Finding the crystal among point defects in crystals that contain germanium with the wanted defect formation energy

This search goes through 10 point defects in crystals that contain germanium looking for a defect formation energy of 1.50 eV, within 0.10 eV. We run PBEsol in GPAW on one candidate at a time.

Earlier calculations already give the maximum shift of a host atom of each candidate, listed below.

```
candidate  crystal structure                                                                 defect  max. shift of a host atom (Å)
Si2Ge3Sn                P3m1            Si-on-Ge antisite (next to 1 Si and 3 Sn), cell of 24 atoms                            0.0
GeO2                    Pbcn                                       H interstitial, cell of 25 atoms                            0.1
Si3Ge2                   R3m                             Si vacancy (site 3 of 6), cell of 29 atoms                            1.7
Ge3Sn3N8                Imm2                      Ge-on-Sn antisite (4-fold site), cell of 28 atoms                            0.1
GeSnSe4                  I-4  Ge vacancy, +0.8% biaxial strain in the (001) plane, cell of 29 atoms                            0.9
Si5GeSnC5                 Cm             Ge-on-Si antisite (next to 3 C and 1 Ge), cell of 36 atoms                            0.1
Si7Ge                    R3m                             Si vacancy (site 4 of 7), cell of 31 atoms                            0.8
Ge                   diamond                                       H interstitial, cell of 33 atoms                            0.5
SiGe5                 C222_1                                    Ge-on-Si antisite, cell of 24 atoms                            0.0
Ba3Ge4                  Cmmm                                      Ge interstitial, cell of 29 atoms                            0.5
```

In earlier results for point defects in crystals that contain germanium, those with a larger maximum shift of a host atom have tended to show a higher defect formation energy, and we use that to choose the next candidate.

Starting with the Ge vacancy in GeSnSe4, we get a defect formation energy of 1.84 eV. Too high. Going to a smaller maximum shift of a host atom, we tried the Si vacancy in Si7Ge (0.8 Å) and got 2.85 eV. The result for the Si vacancy in Si7Ge moved away from the target, against the rule of thumb, so the maximum shift of a host atom is not all that matters. We carry on with the search. To bring the value down to the target, we chose a crystal with a smaller maximum shift of a host atom, namely the H interstitial in GeO2 at 0.1 Å. The result is 1.25 eV. The value is too low, so we went for the H interstitial in Ge, which has a larger maximum shift of a host atom of 0.5 Å. It gives 1.50 eV. That matches the target of 1.50 eV, so this crystal is our answer and the search is done.